We look for the pressure that brings the density of P3N5 (Imm2) to 3.746 g/cm³, allowing a tolerance of 0.020 g/cm³. The calculations use PBEsol in VASP. Since calculations could be done at 0, 4, 8 and 16 GPa only, the question must be answered among these values.

The first run, at 0 GPa, gives 3.630 g/cm³. At present the result is too low. We know that pressure raises the density, and this points towards 4 GPa. That setting gives 3.754 g/cm³. Since this is within the tolerance of the target value, the search is complete after two runs.